Search among 13 crystals of four elements for one with a volume per atom of 20.98 Å³, with a tolerance of 0.80 Å³. The volume per atom of each candidate is calculated in turn, with PBE in VASP 6.6.1. The mean atomic mass of each candidate is already known and is listed below.

```
candidate             mean atomic mass (u)
HfSi2PbO8 (I-4m2)                    47.49
La6Fe6As12P5 (Fmm2)                  76.64
ScZrCu2Si4 (P4mm)                    46.95
Zr2NiPtSn2 (R3m)                    112.27
HfTiGe2O8 (I-4)                      41.63
ZrHfAlN3 (P3m1)                      56.45
MgIn4CdTe8 (F-43m)                  115.49
BaLi2SnSe4 (P-42c)                   73.23
Ga6AsP4N (P1)                        52.60
Ba2TaPO6 (P4/mmm)                    58.26
KYHf2O6 (Amm2)                       58.10
InAgTeS (I2_12_12_1)                 95.59
LuMgAlC2 (P-4m2)                     50.06
```

Guiding the choice: in earlier results for crystals of four elements, those with a higher mean atomic mass mostly had a larger volume per atom. Starting with HfTiGe2O8, the result is 10.25 Å³. Too low. Next is La6Fe6As12P5, which has a higher mean atomic mass (76.64 u), giving 20.28 Å³. That matches the target within tolerance, and the search ends with this crystal.